We look among 14 crystals of four elements for a density of 5.859 g/cm³, within 0.200 g/cm³. The density is computed for a single candidate at a time, using PBE in VASP.

The table below gives the mean atomic mass of each candidate, which is known in advance.

| candidate | mean atomic mass (u) |
|---|---|
| Nb3Co3Ru5Mo (Pmm2) | 88 |
| TaAlPb2O6 (Pmm2) | 72 |
| GaInBN3 (P3m1) | 40 |
| AgAuPd6Sn4 (P-3m1) | 118 |
| YAlIn2N4 (I4/mmm) | 50 |
| BaCd2TeC (P3m1) | 100 |
| Ti2PtIrSi4 (Pm) | 74 |
| NaZr2CoF11 (C2/m) | 32 |
| Ba2TaRuO6 (P4/mmm) | 65 |
| CdSn4Te4S (R3m) | 113 |
| Si2Ge2SnC (Imm2) | 55 |
| NaLaZr2O6 (P4/mmm) | 44 |
| Mn3Ga2Co6Ge (P-3m1) | 61 |
| ZrSi6Ge3C4 (R3m) | 38 |

Earlier results for crystals of four elements show a pattern. Those with a higher mean atomic mass mostly have a higher density. This guides the choice of the next candidate.

The first candidate is YAlIn2N4. Its density comes out at 6.658 g/cm³. Too high. GaInBN3 has a lower mean atomic mass, namely 40 u, so it comes next. It gives 5.885 g/cm³. This is the crystal the search was looking for.